For Pd3PtSi2Ge2 (Pm), the pressure is varied until the mean nearest-neighbour distance is 2.432 Å within 0.001 Å. Each run is a PET-OMAD-S calculation in UPET. Runs are possible only at 0, 2, 4 and 6 GPa.

Starting at 0 GPa: 2.449 Å. Next run: 4 GPa, chosen because the value is too high and pressure usually brings the atoms closer together. It gives 2.437 Å. Following a straight line through the last two runs, about 5.7 GPa should hit the target. At 6 GPa, the nearest setting available, the result is 2.432 Å. Close enough to 2.432 Å, and the search stops here.